# HfTiPb2O6 (I4/m): matching a target mean nearest-neighbour distance by varying the biaxial strain in the (001) plane

We searched for the biaxial strain in the (001) plane that gave HfTiPb2O6 (I4/m) a mean nearest-neighbour distance of 2.102 Å, within 0.001 Å. The calculations used PBEsol in VASP. Runs were possible only at -1.6, -0.8, 0, +0.8 and +1.6 %.

The search began at 0 %, which gave 2.110 Å.
So far the result was too high. It is known that stretching a crystal usually moves its atoms apart. That pointed to -0.8 % as the next setting. The run gave 2.102 Å.
This lay within the tolerance of the target, so we stopped.